For LiInCd2Se4 (I-42m) we seek the biaxial strain in the (001) plane that brings its density to 4.94 g/cm³, allowing a tolerance of 0.01 g/cm³. The calculations are run with HSE06 in VASP 6.6.1. Runs are available at -3, -1.5, 0, +1.5 and +3 % only, so the answer must be sought among these settings.

At 0 % the calculation gives 4.96 g/cm³.

Our value is too high at this stage. Since stretching a crystal usually lowers its density, the next setting to try is +3 %, and it gives 4.87 g/cm³.

With the target bracketed by 0 % and +3 %, the next trial is at +1.5 %, which returns 4.91 g/cm³.

The search therefore ends without a setting that satisfies the tolerance. Settings 0 % and +1.5 % are neighbours and their results bracket 4.94 g/cm³, yet both miss it by too much. The best we can offer is 0 %, with 4.96 g/cm³, and a linear estimate puts the target at about +0.6 %.